### Tuning the maximum zone-centre phonon frequency without LO shift of AlCuAg (P3m1) by pressure

The target is a maximum zone-centre phonon frequency without LO shift of 320 cm⁻¹ for AlCuAg (P3m1), with a tolerance of 2 cm⁻¹. The pressure is varied between runs, each calculated with PBEsol in SIESTA. At settings other than 0, 3, 6 and 9 GPa, no runs could be done.

The first run, at 0 GPa, gives 307 cm⁻¹.

At the outermost setting the first result falls short of the target. The remaining candidates all lie on one side of it, so 3 GPa follows, with the result 320 cm⁻¹. Since this value satisfies the tolerance, the search terminates after two runs.